## Search among crystals that contain titanium for a given density

The question is which of 12 crystals that contain titanium reaches a density of 8.649 g/cm³, with a tolerance of 0.200 g/cm³. Candidates are calculated individually with PET-OMat-S in UPET 0.3.1. The mean atomic mass is already known for every candidate and is listed below.

| candidate | structure | mean atomic mass (u) |
|---|---|---|
| TiPtRuSi2 | I-4m2 | 80.04 |
| TiCo5 | R32 | 57.09 |
| TiMnO3 | R3c | 30.16 |
| TiRePb2O6 | Fm-3m | 74.45 |
| TiVSi | P4/nmm | 42.30 |
| TiTa4Mo | C2/m | 144.60 |
| TiSi3O8 | P-4m2 | 21.68 |
| TiAgRu2 | I-4m2 | 89.47 |
| Ti4C3 | R-3m | 32.50 |
| TiTaC2 | R-3m | 63.21 |
| TiAl3Ru2 | Pmmm | 55.16 |
| TiCrO4 | Cmmm | 27.31 |

Earlier results for crystals that contain titanium show that those with a higher mean atomic mass mostly have a higher density. This guides the choice of the next candidate. The first calculation, for Ti4C3, yields a density of 4.226 g/cm³. To bring the value up, TiPtRuSi2 is calculated next, with a higher mean atomic mass of 80.04 u. It yields 8.655 g/cm³. The result matches the target of 8.649 g/cm³ within the tolerance, so this crystal is the one sought.